## Searching among films that contain silver for a crystal with a chosen work function

This search looks among 8 films that contain silver for a work function of 4.24 eV within 0.02 eV. Each candidate is calculated in turn with PBEsol in VASP. Earlier calculations already provide mean nearest-neighbour distance for all candidates, summarised in this table.

<table>
<tr><th>candidate</th><th>crystal structure</th><th>film</th><th>mean nearest-neighbour distance (Å)</th></tr>
<tr><td>InAgSn(11-20)</td><td>P3m1</td><td>8.7 Å</td><td>2.79</td></tr>
<tr><td>FeAg(111)</td><td>–</td><td>9 Å, Fe at the surface</td><td>2.70</td></tr>
<tr><td>MgAg3(100)</td><td>I4/mmm</td><td>8.2 Å</td><td>2.84</td></tr>
<tr><td>AgAuSn(100)</td><td>I4mm</td><td>5.5 Å</td><td>2.82</td></tr>
<tr><td>CuAg(11-20)</td><td>R-3m</td><td>5.5 Å</td><td>2.55</td></tr>
<tr><td>MgAl2AgAu2(10-10)</td><td>P-3m1</td><td>7.8 Å</td><td>2.61</td></tr>
<tr><td>NiAg(11-20)</td><td>WC type</td><td>4.0 Å</td><td>2.46</td></tr>
<tr><td>LuYAgOs(110)</td><td>F-43m</td><td>7.2 Å</td><td>2.87</td></tr>
</table>

Guiding the choice is a rule from earlier results for films that contain silver: as mean nearest-neighbour distance rises, work function mostly falls. Starting with MgAg3(100), the calculation gives 4.12 eV. Too low. Next is InAgSn(11-20), whose mean nearest-neighbour distance of 2.79 Å is smaller, with a result of 4.20 eV. The value lies below the target. A candidate with a smaller mean nearest-neighbour distance is needed. FeAg(111), at 2.70 Å, gives 4.43 eV. With three runs completed, the search comes to an end without finding the wanted crystal. Both the results and the rule behind the search point to a mean nearest-neighbour distance between 2.70 Å and 2.79 Å. Among the candidates not yet computed, none has a value in that interval. The best result remains InAgSn(11-20)'s, with 4.20 eV.